Tuning the effective hole mass of Al8Te4Se3S (P3m1) by biaxial strain in the (0001) plane

For Al8Te4Se3S (P3m1), the biaxial strain in the (0001) plane is sought at which the effective hole mass equals 0.37 mₑ within a tolerance of 0.01 mₑ. The effective hole mass is calculated with r2SCAN+D3(BJ) using GPAW. Calculations are available only at -3.6, -2.4, -1.2 and 0 %.

Starting at -3.6 %, the calculation gives 0.32 mₑ. A value that is too low at the very edge of the range leaves only one direction open. Accordingly, -1.2 % is tried next, with a result of 0.37 mₑ. This is within the tolerance of the target, and the search ends here.